## Determination of the biaxial strain in the (0001) plane required for a given mean nearest-neighbour distance of Ta2NbMoP4 (P3m1)

The question is at which biaxial strain in the (0001) plane the mean nearest-neighbour distance of Ta2NbMoP4 (P3m1) reaches 2.4865 Å, within 0.0020 Å. It is answered by calculations with AM05 in VASP. At settings other than 0, +1.5, +3 and +4.5 %, no runs could be done.

At +1.5 %, the first calculation yields 2.4953 Å.

It is known that stretching a crystal usually moves its atoms apart. With the current value too high, the search therefore moves to 0 %, where the result is 2.4858 Å.

With this value the tolerance is met, and the search is complete.